The search is for one of 11 crystals of 5 elements with an effective electron mass of 0.148 mₑ, give or take 0.020 mₑ. Each candidate is calculated in turn with PBE in VASP. Earlier calculations already give the band gap of each candidate, as listed below.

<table>
<tr><th>candidate</th><th>structure</th><th>band gap (eV)</th></tr>
<tr><td>BaCaYTaO6</td><td>F-43m</td><td>3.4</td></tr>
<tr><td>Zn2Cd2HgSe4S</td><td>Cm</td><td>0.3</td></tr>
<tr><td>ZnCdSnPb2Se5</td><td>Cm</td><td>0.4</td></tr>
<tr><td>LaAlSnPbO6</td><td>F-43m</td><td>3.2</td></tr>
<tr><td>MgZn4CdSe2S4</td><td>C222</td><td>1.6</td></tr>
<tr><td>CuAg2TeS3Br</td><td>Cm</td><td>0.9</td></tr>
<tr><td>Mg4ZnHg3Te6Se2</td><td>Cm</td><td>0.6</td></tr>
<tr><td>MgZnSiSnO6</td><td>R3</td><td>2.7</td></tr>
<tr><td>Ba2SrZr2SnO9</td><td>P3m1</td><td>3.9</td></tr>
<tr><td>YInSiGeO7</td><td>P1</td><td>3.1</td></tr>
<tr><td>BaSrHfSnO6</td><td>R-3m</td><td>2.7</td></tr>
</table>

The choice is guided by a pattern seen earlier in crystals of 5 elements. Those whose band gap is larger mostly have a larger effective electron mass.

The first candidate is YInSiGeO7, with an effective electron mass of 0.402 mₑ.

That is too high, so the next pick has a smaller band gap: MgZn4CdSe2S4, at 1.6 eV. It gives 0.151 mₑ.

This crystal fits the target of 0.148 mₑ, and the search ends here.